Searching crystals of space group R3m that contain selenium for a target density

Among 10 crystals of space group R3m that contain selenium, the aim is to find a crystal with a density of 4.25 g/cm³, within 0.10 g/cm³. The calculations use PET-MAD-S 1.6 in UPET and treat one candidate at a time.

The candidates are listed below together with their known mean atomic masses.

```
candidate	mean atomic mass (u)
ZnSnSeS	73.78
CdPb3Te2Se2	143.39
MgZnSe2	61.91
Zn4CdTeSe4	81.74
ZnSn3Te3Se	110.41
GeSb2Te2Se2	104.18
Zn5Te2Se2S	77.21
Mg2Cd2HgSe5	86.89
Hg5Te2Se2S	144.82
Zn3BeSeS3	47.54
```

The search is guided by earlier results for crystals of space group R3m that contain selenium, in which those with a higher mean atomic mass mostly also have a higher density. For the first candidate, Zn3BeSeS3, the calculated density is 4.14 g/cm³. The result is too low. Turning to a higher mean atomic mass, the next candidate is ZnSnSeS (73.78 u), which gives 4.43 g/cm³. According to a straight line through the last two results, a mean atomic mass of about 57.49 u should meet the target. The closest of the remaining crystals is MgZnSe2, with 61.91 u, which gives 4.20 g/cm³. The crystal therefore meets the condition, and no further candidates need to be checked.